A target ionisation energy of 4.533 eV for Al2GaInSb4 (Cm), within 0.010 eV, is approached by varying the thickness of a film with (010) faces, with each run computed using PBE+D3 in SIESTA 5.4.2. The crystal structures were not relaxed in these calculations but taken from a prior relaxation with PBEsol. The search was confined to the discrete settings 4.4, 6.6, 8.8 and 11 Å.

The first run, at 6.6 Å, gives 4.597 eV.

A value above the target is obtained, so a second point is required to establish the trend. At 11 Å, 4.533 eV results. The search is concluded at 11 Å, where 4.533 eV meets the target. Two runs were performed in total.